Finding the pressure that gives NbN (WC type) a chosen lattice parameter a

The question here is which pressure brings the lattice parameter a of NbN (WC type) to 2.908 Å, with a tolerance of 0.002 Å. The runs were done with PBEsol in GPAW. Only the settings 0, 3, 6, 9 and 12 GPa are available for runs.

The first run, at 6 GPa, gives 2.911 Å. Our value is too high. It is known that pressure usually shortens the lattice parameters. Following that, we try 9 GPa and obtain 2.903 Å. Between 6 GPa and 9 GPa the result crosses the target of 2.908 Å, yet neither setting is close enough. The best we can offer is 6 GPa, which gives 2.911 Å. Interpolating linearly between the two gives an estimate of about 7.1 GPa.